Candidate search for a given band gap among crystals of three elements

The question is which of 12 crystals of three elements reaches a band gap of 6.510 eV within 0.200 eV. Calculations with HSE06+D3(BJ) in the unnamed plane-wave code address one candidate at a time. Geometry relaxation was done separately, with PBEsol. Candidates and their known mean atomic mass:

| candidate | mean atomic mass (u) |
|---|---|
| ZrGeO4 (Cmmm) | 38.0 |
| TiGeO4 (Pmmm) | 30.7 |
| GaAlN2 (P3m1) | 31.2 |
| TaTeS (F-43m) | 113.5 |
| HfSnO4 (P-4m2) | 60.2 |
| BiVO4 (P4/nbm) | 54.0 |
| Si2GeO6 (C222) | 25.0 |
| HfMoO5 (Pmc2_1) | 50.6 |
| LaNbO4 (P-4m2) | 49.3 |
| Zr4Sb4C (I4/mmm) | 96.0 |
| Sc3InN4 (R-3m) | 38.2 |
| ZrTiO4 (Pmn2_1) | 33.8 |

Guide for the choice: in earlier results on crystals of three elements, those with a higher mean atomic mass mostly had a smaller band gap.

Candidate 1, TiGeO4: band gap 3.126 eV. That is too low. Next comes a crystal with a lower mean atomic mass: Si2GeO6, at 25.0 u. It gives 6.536 eV. This crystal is the one sought. Search complete.